Which of 12 crystals that contain cadmium has a volume per atom of 24.6 Å³, within 0.5 Å³? We calculate the volume per atom one candidate at a time with PBE+U in VASP. The mean atomic mass is already known for each candidate and is listed below.

```
candidate           mean atomic mass (u)
CdFe5O8 (I-4m2)                    37.12
Ta2CdFeO7 (Ima2)                   58.38
ZnCdTe2 (P3m1)                    108.25
Ca3CrCdO6 (R-3c)                   34.60
V2CdNiO6 (P1)                      36.90
Cd4Fe6MoO16 (C2)                   42.10
Gd3Cd6Ag2 (Im-3m)                 123.81
Cr2CdAs2O10 (Fddd)                 35.08
KCdFeF6 (Imma)                     35.70
CdNiCuF6 (P-31c)                   38.74
La2GdCd2As6 (C2/m)                100.86
Li2VCdF7 (Imma)                    28.20
```

We are guided by a trend from earlier results for crystals that contain cadmium: a higher mean atomic mass mostly comes with a larger volume per atom. Starting with V2CdNiO6, we obtain a volume per atom of 11.2 Å³. The result is below the target. Next is La2GdCd2As6, with a higher mean atomic mass of 100.86 u, giving 24.5 Å³. The search ends here, since this crystal is the one that matches 24.6 Å³.